To find the thickness of a film with (0001) faces at which the density of states near the Fermi level of TaGe2 (P6_222) is 0.70 states/eV per atom, within 0.02 states/eV per atom, I ran a series of calculations with PBEsol in Quantum ESPRESSO. Bear in mind that the calculations can be set up at 6.7, 9, 11.2 and 13.5 Å and at no other settings.

The first setting was 13.5 Å, with a result of 0.63 states/eV per atom. With the first run at the very end of the range and its value too low, there was just one direction left to go. 9 Å came next and gave 0.83 states/eV per atom. The results at 9 Å and 13.5 Å lie on either side of the target, so I ran 11.2 Å, which sits between them. It came out at 0.71 states/eV per atom. Since this lies within the tolerance, the search was complete after three runs.